# Selection of a crystal by band gap among crystals of space group Cmc2_1

Among 8 crystals of space group Cmc2_1, one with a band gap of 2.1 eV (tolerance 0.2 eV) is sought. Each candidate is calculated in turn at the LDA level in CP2K. Values of mean nearest-neighbour distance for each candidate, from earlier calculations, are listed below.

```json
[
  {"candidate": "Si2N2O", "mean nearest-neighbour distance (Å)": 1.66},
  {"candidate": "Si5Sn", "mean nearest-neighbour distance (Å)": 2.36},
  {"candidate": "Si3SnC2", "mean nearest-neighbour distance (Å)": 2.00},
  {"candidate": "MgZrTiO5", "mean nearest-neighbour distance (Å)": 1.93},
  {"candidate": "Cd3TeS2", "mean nearest-neighbour distance (Å)": 2.56},
  {"candidate": "Al2O3", "mean nearest-neighbour distance (Å)": 1.71},
  {"candidate": "ZrTe2", "mean nearest-neighbour distance (Å)": 2.86},
  {"candidate": "Zn2CdS3", "mean nearest-neighbour distance (Å)": 2.34}
]
```

The selection uses a trend from earlier results for crystals of space group Cmc2_1: where the mean nearest-neighbour distance is larger, the band gap is mostly smaller.

First run: Si3SnC2, with a band gap of 0.0 eV. Below target. Next is Si2N2O, with a smaller mean nearest-neighbour distance (1.66 Å). Result: 5.9 eV. A linear estimate from the last two results gives a mean nearest-neighbour distance of roughly 1.88 Å. The closest remaining candidate is MgZrTiO5 (1.93 Å), with a result of 3.3 eV. Search status: closed, no match. Expected mean nearest-neighbour distance of the wanted crystal: 1.93 Å to 2.00 Å, as inferred from the completed runs and the search rule. Untried candidates in this interval: none. Closest result: MgZrTiO5, with 3.3 eV.